### Finding the pressure at which Ni2SiGe (P2_1/m) reaches a target mean nearest-neighbour distance

Goal: find the pressure that gives Ni2SiGe (P2_1/m) a mean nearest-neighbour distance of 2.2882 Å, to within 0.0020 Å. Method: PBEsol in VASP 6.6.1. The available settings are 0, 2.5, 5 and 7.5 GPa. No other values can be run.

First run: 0 GPa. Result: 2.2910 Å. So far the value is too high. Physics helps here: pressure usually brings the atoms closer together. The next run therefore uses 5 GPa and gives 2.2758 Å.

Between 0 GPa and 5 GPa the value passes the target. The next run, at 2.5 GPa, gives 2.2832 Å. Result: no setting works. 0 GPa and 2.5 GPa sit next to each other and bracket 2.2882 Å. Neither is close enough. The nearest is 0 GPa at 2.2910 Å. Interpolating linearly between them gives about 0.9 GPa.